# Which of the crystals of space group Ima2 has the wanted minimum direct gap

We look for a minimum direct gap of 4.03 eV, within 0.20 eV, among 12 crystals of space group Ima2. Each candidate gets its own HSE06@PBE calculation in GPAW. All structures come from an earlier relaxation with PBE. The table lists the mean atomic mass of each candidate, which is already known:

\begin{tabular}{lr}
\hline
candidate & mean atomic mass (u) \\
\hline
SnSiO4 & 35 \\
SiGeO4 & 27 \\
Sr2In2O5 & 54 \\
CsNaGeAs2 & 76 \\
HfSiO4 & 45 \\
KNaGeAs2 & 57 \\
K2Zn3P2Br2 & 55 \\
In2Pb2O5 & 80 \\
Ga2TeS & 75 \\
RbNaGeAs2 & 66 \\
Ca2In2O5 & 43 \\
Sn2SeS3 & 69 \\
\hline
\end{tabular}

Earlier work on crystals of space group Ima2 links mean atomic mass to minimum direct gap. A higher mean atomic mass mostly comes with a smaller minimum direct gap. The choice of candidates follows this.

The search begins with Ca2In2O5. The result is 2.26 eV.

This is too low. The next candidate should have a lower mean atomic mass. SiGeO4, at 27 u, gives 5.83 eV.

A linear estimate from the last two results points to a mean atomic mass of about 35 u. The closest candidate left is SnSiO4, with 35 u. Its result is 4.16 eV.

This crystal meets the target. No further candidates are needed.